The aim is to find the biaxial strain in the (001) plane at which SrHfAl6O12 (C2) has a minimum direct gap of 3.45 eV, to within 0.01 eV. Each run uses PBE in Quantum ESPRESSO 7.5. Calculations are available only at -1.5, -0.75, 0, +0.75 and +1.5 %.

At -0.75 %, the starting point, the result is 3.51 eV.

The value is above the target, but the direction of change is not yet known. At 0 %, a second run gives 3.48 eV.

A linear estimate from the last two results puts the target near +0.75 %. The closest setting available, +0.75 %, gives 3.45 eV.

This is within the tolerance, and the search ends.